Finding the biaxial strain in the (001) plane at which GaAlP2 (P-4m2) reaches a target band gap

In this protocol the biaxial strain in the (001) plane is varied until the band gap of GaAlP2 (P-4m2), calculated with rSCAN in GPAW, matches 1.789 eV within 0.008 eV. Runs are available at 0, +0.5, +1 and +1.5 % and at no other setting.

The first run, at 0 %, gives 1.903 eV. The extreme setting used in the first run produced a value that was too high, which leaves only one side of the range open. The run with +1 % follows and gives 1.793 eV. That is close enough to the target, so the search stops at this point, having taken two runs.